The question addressed here is which of 14 crystals that contain gallium reaches a band gap of 0.800 eV, allowing a deviation of 0.060 eV. Candidates were calculated singly with PBE+D3(BJ) in the unnamed plane-wave code.

The table below gives, for each candidate, the formation energy obtained in earlier calculations.

| candidate | formation energy (eV/atom) |
|---|---|
| Ga6TeSe3S2 (Cm) | -0.56 |
| Ga2SbBr (Cm) | -0.24 |
| GaInSe2 (P-3m1) | -0.49 |
| GaS (NiAs type) | -0.49 |
| Ga2TeSe2 (R-3m) | -0.36 |
| GaB5P3N3 (Amm2) | -0.04 |
| Ga2In2TeSe3 (P3m1) | -0.44 |
| Ga5In3Te2Se2S4 (P3m1) | -0.48 |
| GaSe (P6_3mc) | -0.56 |
| GaIn3Se2S2 (Pm) | -0.55 |
| GaS (P6_3mc) | -0.74 |
| GaS (P6_3/mmc) | -0.74 |
| Ga2CdSb2 (Cmmm) | 0.13 |
| GaInSe3 (R3m) | -0.52 |

The selection is guided by earlier results for crystals that contain gallium: in these, a higher formation energy mostly goes with a smaller band gap.

1. For GaS (NiAs type), the first candidate, the calculated band gap is 0.000 eV.
2. To raise the result, a candidate with a lower formation energy is needed. GaS (P6_3mc), at -0.74 eV/atom, gives 1.541 eV.
3. The next candidate is GaInSe3, selected for its higher formation energy of -0.52 eV/atom, since the previous value was too high. Its result is 0.331 eV.
4. The next candidate is GaSe, selected for its lower formation energy of -0.56 eV/atom, since the previous value was too low. Its result is 0.833 eV.

This is the crystal that was looked for, and the search concludes after four runs.